## MgSiO3 (R3c): adjusting strain along [1-100] under uniaxial stress to reach a chosen volume per atom

Using revPBE in VASP, we look for the strain along [1-100] under uniaxial stress at which the volume per atom of MgSiO3 (R3c) comes to 8.657 Å³, with a tolerance of 0.005 Å³. Only the settings -2.4, -1.6, -0.8 and 0 % are open to us for calculations.

We start at -1.6 % and obtain 8.690 Å³.

The current value is too high, and stretching a crystal usually gives it more volume. The next setting is therefore -2.4 %. It returns 8.656 Å³.

The search stops here, with two runs in total, because this value matches 8.657 Å³ closely enough.